# Searching crystals that contain aluminium for a target bulk modulus

The aim is to find, among 11 crystals that contain aluminium, a crystal whose bulk modulus comes to 36.7 GPa within 4.0 GPa. The bulk modulus of one candidate at a time is calculated with PET-MAD-S 1.6 in UPET. Earlier calculations supply the volume per atom of the candidates, and the table below gathers these values.

```
candidate            volume per atom (Å³)
Al2GaAsP2 (I-4m2)                    21.2
Al2GaCd3Sb3Te3 (Cm)                  32.1
Mg5AlIn (C2/m)                       22.0
AlIn3Sb2P2 (Amm2)                    28.6
Sc3Al3Ga2N8 (P3m1)                   12.1
Al4Sb3As (Amm2)                      27.8
Al5InAs3P3 (Cm)                      22.5
Ti3AlSi2 (P6_3/mmc)                  17.0
Al3InCd2Se8 (C2)                     26.7
AlGa7SbAs5P2 (Pm)                    22.9
TiTaAlRu (P4mm)                      15.7
```

Earlier results for crystals that contain aluminium show that those with a larger volume per atom mostly have a lower bulk modulus, and this guided the choice of candidates.

Calculating AlGa7SbAs5P2 first yields a bulk modulus of 65.2 GPa. That result is too high, so the next candidate is a crystal with a larger volume per atom: Al3InCd2Se8, whose volume per atom is 26.7 Å³. It gives 36.1 GPa. This crystal is the one that was looked for, and the search stopped here.